## The lattice parameter a of crystals with the half-Heusler structure that contain platinum and a search for a set value

Which of 10 crystals with the half-Heusler structure that contain platinum has a lattice parameter a of 6.043 Å, within 0.040 Å? The lattice parameter a is calculated with r2SCAN in VASP 6.6.1, one candidate at a time. The mean atomic mass of each candidate is already known and is listed below.

| candidate | mean atomic mass (u) |
|---|---|
| TaGaPt | 148.6 |
| LiPtSi | 76.7 |
| LaPtSn | 150.9 |
| YPtBi | 164.3 |
| PtSiPb | 143.5 |
| TaAlPt | 134.3 |
| TaTlPt | 193.5 |
| YPtP | 105.0 |
| PtRhSi | 108.7 |
| TaInPt | 163.6 |

Guide for the search: in earlier results for crystals with the half-Heusler structure that contain platinum, a higher mean atomic mass mostly came with a larger lattice parameter a.

For the first candidate, PtSiPb, the result is 6.332 Å. Above the target: the next choice is PtRhSi, with a lower mean atomic mass of 108.7 u, giving 5.624 Å. Joining the last two results by a straight line gives a mean atomic mass of about 129.3 u. Among those left, TaAlPt, at 134.3 u, is nearest. Its result is 6.035 Å. Its value matches the target of 6.043 Å within the tolerance, so this is the crystal we were looking for.